## How the strain along [110] under uniaxial stress can be chosen to give BaO2 (I4/mmm) a set mean nearest-neighbour distance

We now ask at which strain along [110] under uniaxial stress the mean nearest-neighbour distance of BaO2 (I4/mmm) reaches 1.8817 Å, to within 0.0006 Å, and we answer this with calculations using r2SCAN in the unnamed code. The only settings at which we can run the calculation are -1.5, 0, +1.5 and +3 %.

We begin at 0 %, where the calculation yields 1.8829 Å. Since the result is too high and one point does not reveal the direction, we try +1.5 % next and obtain 1.8798 Å. The search ends without a setting that hits the target. The results for the neighbouring settings 0 % and +1.5 % bracket 1.8817 Å, but neither lies within the tolerance. Interpolating linearly between them, the target would be reached at about +0.6 %, while the closest actual result is that of 0 %, 1.8829 Å.